Which of 15 crystals of four elements has a volume per atom of 21.828 Å³, within 0.700 Å³? The volume per atom is calculated for one candidate at a time, with PET-MAD-S 1.6 in UPET.

Already available for all candidates is the mean atomic mass, shown in the table.

```
candidate,mean atomic mass (u)
Hf2Ti2AlN3 (P6_3/mmc),65.2
Cd3BrCl3F2 (Fmm2),62.4
GaIn3Sb3N (Pmm2),99.2
Mg2BeCd4Se7 (R3m),75.7
La2Pd3IrPb4 (P4mm),161.8
ScGaB2N4 (Amm2),24.0
Ta2NbWC4 (R3m),85.8
Al2InAsP4 (P3m1),46.0
ZrSi2PbO8 (Pmmm),40.2
MgCd2TeS2 (Cc),73.5
Na2TiWO6 (P4/mmm),37.4
NbAuGeC (R3m),93.6
GeSb2Te3Se (R3m),111.1
Al2In2Sb3P (Pmm2),85.0
Sc2AlGaN4 (P4/mmm),30.3
```

The choice here is guided by earlier results for crystals of four elements: a higher mean atomic mass mostly comes with a larger volume per atom. First in line is GeSb2Te3Se, with a calculated value of 28.487 Å³. This is too high, so a crystal with a lower mean atomic mass is tried next: Al2In2Sb3P, whose mean atomic mass is 85.0 u. It gives 29.542 Å³. The rule of thumb did not hold for Al2In2Sb3P, whose result lies further from the target. The mean atomic mass alone does not decide the outcome, and the search continues. Since the value is too high, we turn to Al2InAsP4, with a lower mean atomic mass of 46.0 u. The result is 22.226 Å³. That matches the target of 21.828 Å³, so this is the crystal that was sought.